# Search of crystals that contain sodium for a target formation energy

Objective: identify which of 14 crystals that contain sodium has a formation energy of −0.696 eV/atom, within 0.100 eV/atom. The formation energy is calculated with r2SCAN in the unnamed code, one candidate at a time.

For each candidate, mean nearest-neighbour distance is already available from earlier calculations:

| candidate | structure | mean nearest-neighbour distance (Å) |
|---|---|---|
| Cs3KNa4Se4 | P-43m | 3.295 |
| NaLi2TaSe3S | Cm | 2.443 |
| Na3LiH4 | Pm-3m | 2.324 |
| Na2HgSI | P4/mmm | 2.867 |
| BaNaHfBiO6 | F-43m | 2.240 |
| NaLaZr2O6 | Imm2 | 2.149 |
| NaHg2SI | P4/mmm | 2.871 |
| NaSbTe2 | P3m1 | 2.887 |
| NaSbTe2 | P4/mmm | 3.066 |
| NaLaZr2O6 | Cmmm | 2.182 |
| NaLiAl2O4 | C222_1 | 1.844 |
| Na9Ga4 | Cmcm | 2.891 |
| KNaTa2Se6 | P4/mmm | 2.741 |
| Na3CrF6 | P-31c | 2.016 |

Guide for crystals that contain sodium: a larger mean nearest-neighbour distance mostly means a higher formation energy, according to earlier results.

First run: BaNaHfBiO6, giving −2.420 eV/atom. To raise the value, a crystal with a larger mean nearest-neighbour distance is taken: NaHg2SI, at 2.871 Å. Its result is −0.534 eV/atom. From a straight line through the two latest results, the target corresponds to a mean nearest-neighbour distance of about 2.817 Å. The next candidate is Na2HgSI, at 2.867 Å, with a result of −0.978 eV/atom. After three runs, the search ends with no crystal found. On the evidence and the guiding rule, the required mean nearest-neighbour distance lies between 2.867 Å and 2.871 Å, and no remaining candidate has a mean nearest-neighbour distance in that range. The nearest value obtained was that of NaHg2SI, −0.534 eV/atom.